### Searching crystals that contain oxygen for a wanted maximum zone-centre phonon frequency without LO shift

Here the search runs over crystals, not settings: 15 crystals that contain oxygen, each calculated in turn with PBEsol in the unnamed code, until one has a maximum zone-centre phonon frequency without LO shift of 718.3 cm⁻¹ within 10.0 cm⁻¹.

The table below lists the mean nearest-neighbour distance of every candidate, taken from earlier calculations.

| candidate | mean nearest-neighbour distance (Å) |
|---|---|
| TaWO4 (Cmmm) | 1.99 |
| CsRbOs4O12 (I-4m2) | 2.03 |
| Tl2Pb3O5F2 (I4/mmm) | 2.34 |
| ScVPb2O6 (Amm2) | 1.95 |
| NaNbSO2 (P4/mmm) | 2.22 |
| Y2CdSiO6 (R-3) | 1.93 |
| La2Mn2O7 (Fd-3m) | 2.01 |
| SrCaTi2O6 (Amm2) | 2.00 |
| Sr2CrGeO6 (P-3m1) | 2.07 |
| BaGe2PbO6 (P4/mmm) | 2.09 |
| TiGeO3 (P4mm) | 1.90 |
| CaZnO2 (P-4m2) | 2.06 |
| ScBiO3 (R-3c) | 2.13 |
| Zn2GeO3 (P3m1) | 1.99 |
| Cs2Ge2O3 (R-3m) | 2.24 |

We can use a trend from earlier results: in crystals that contain oxygen, a larger mean nearest-neighbour distance usually comes with a lower maximum zone-centre phonon frequency without LO shift. Starting with Zn2GeO3, we get a maximum zone-centre phonon frequency without LO shift of 496.8 cm⁻¹. Too low. We pick a crystal with a smaller mean nearest-neighbour distance, TiGeO3 (1.90 Å), and get 823.8 cm⁻¹. Draw a straight line through the last two results: it reaches the target at a mean nearest-neighbour distance of about 1.93 Å. Among those left, Y2CdSiO6 with 1.93 Å is nearest. Its result is 717.0 cm⁻¹. That is close enough to the target of 718.3 cm⁻¹, so this crystal is the answer.